Finding the share of Sn replaced by Si at which SnC (zinc blende) reaches a given volume per atom

Which share of Sn replaced by Si gives SnC (zinc blende) a volume per atom of 10.7 Å³, within 0.2 Å³? Runs with PBEsol+D3(BJ) in SIESTA settle the question. Calculations are available only at the following settings: 0, 25, 50, 75 and 100 %.

Starting at 100 %, the value comes out as 10.3 Å³. Since the first run sat at the edge of the available settings and fell short, the next run uses 75 % from the remaining side. The result is 11.5 Å³. The target of 10.7 Å³ falls between the results for 75 % and 100 %, which are neighbours among the available settings. Neither result is within the tolerance, so the search ends without a match. The nearest value, 10.3 Å³, comes from 100 %, and linear interpolation places the target at about 92 %.